Finding the biaxial strain in the (0001) plane that gives ZrTe2 (CdI2 type) a chosen density

Which biaxial strain in the (0001) plane gives ZrTe2 (CdI2 type) a density of 6.63 g/cm³, to within 0.01 g/cm³? LDA runs in CP2K 2026.2 settle this. Only the settings -0.5, 0, +0.5 and +1 % are available for runs.

Starting at -0.5 %, the result is 6.77 g/cm³.

So far the value is too high, and stretching a crystal usually lowers its density. Hence the next run uses +0.5 %. Result: 6.67 g/cm³.

By a straight line through the last two points, the target lies at about +0.90 %. +1 % is nearest and gives 6.62 g/cm³.

The result is close enough to 6.63 g/cm³, and the search is complete after three runs.